At which share of K replaced by Cs does the mean nearest-neighbour distance of KCl (rock salt) reach 3.39 Å, within 0.02 Å? I answer this question with calculations using PBE in VASP. Calculations are available only at the following settings: 0, 25, 50, 75 and 100 %.

I started the search at 100 %, where the value comes out as 3.54 Å.

I began at one end of the range of settings, and the result there was too high. All remaining candidates lie on the opposite side, so the second run uses 50 %. It gives 3.40 Å. This lies within the tolerance of the target, so I end the search here, after two runs.